### Finding a crystal with a chosen maximum atomic spin moment among films with (110) faces that contain nickel

Among 11 films with (110) faces that contain nickel, one with a maximum atomic spin moment of 3.498 μB is wanted, to within 0.100 μB. The maximum atomic spin moment is obtained for each candidate in turn with PBEsol, using GPAW 26.7.0.

Earlier calculations provide the mean nearest-neighbour distance of every candidate, as listed in the following table.

```
candidate      crystal structure                     film  mean nearest-neighbour distance (Å)
NiCu(110)                 P4/mmm                    7.0 Å                                2.429
AlFeCoNi(110)               P4mm                    6.1 Å                                2.387
MnNi2Sn(110)             Heusler                    6.3 Å                                2.515
Fe2CoNi(110)              P4/mmm                    8.1 Å                                2.384
FeNi2Pt(110)                Pmmm                    6.3 Å                                2.489
CoNiSiGe(110)               Pmm2                    6.7 Å                                2.320
MnNi(110)              CsCl type                    6.1 Å                                2.433
MnFeNiPd(110)               Pmm2                    4.3 Å                                2.408
Ni3Pt(110)                P4/mmm                    5.6 Å                                2.420
Fe5Ni2(110)                    –  14 Å, Ni at the surface                                2.393
Ni(110)                      fcc                    3.7 Å                                2.321
```

In earlier results for films with (110) faces that contain nickel, a larger maximum atomic spin moment was mostly found where the mean nearest-neighbour distance was larger. This relation, limited to films with (110) faces that contain nickel, is used to select candidates. Beginning with Ni(110), the result is 0.814 μB. That falls short, so the next candidate is MnNi(110), with a larger mean nearest-neighbour distance of 2.433 Å. The calculation gives 3.567 μB. This crystal matches the target within the tolerance and is the one sought.